# Crystals that contain carbon screened for a target maximum zone-centre phonon frequency without LO shift

This entry records the search for a crystal, among 11 crystals that contain carbon, with a maximum zone-centre phonon frequency without LO shift of 1066 cm⁻¹, within 80 cm⁻¹. The maximum zone-centre phonon frequency without LO shift is calculated with HSE06+D3 in VASP, one candidate at a time. For all candidates, the mean atomic mass is available in advance, as shown below.

| candidate | mean atomic mass (u) |
|---|---|
| Au2C2SN2O (Pm) | 61.75 |
| CO2 (Cmce) | 14.67 |
| CuCN (P6mm) | 29.85 |
| ZnH6C2 (P2_1/c) | 10.61 |
| CO2 (Pbcn) | 14.67 |
| AgCN (P6mm) | 44.63 |
| CO (Pnma) | 14.00 |
| CO2 (Pa-3) | 14.67 |
| SeC (Pnma) | 45.49 |
| Te2C (Pnma) | 89.07 |
| H4CN2O (P-42_1m) | 7.51 |

Previous results for crystals that contain carbon suggest that the maximum zone-centre phonon frequency without LO shift is mostly lower when the mean atomic mass is higher, and the candidates are chosen accordingly.

Calculated first, CO gives a maximum zone-centre phonon frequency without LO shift of 2235 cm⁻¹. Too high, so Au2C2SN2O is tried next, with a higher mean atomic mass of 61.75 u. Its result is 2327 cm⁻¹. With Au2C2SN2O, the value departs from the target rather than approaching it, so the mean atomic mass cannot be the sole guide. The search is continued. With the value too high, Te2C is chosen next for its higher mean atomic mass of 89.07 u. The calculation returns 1138 cm⁻¹. The result is within the tolerance, and the search ends with this crystal.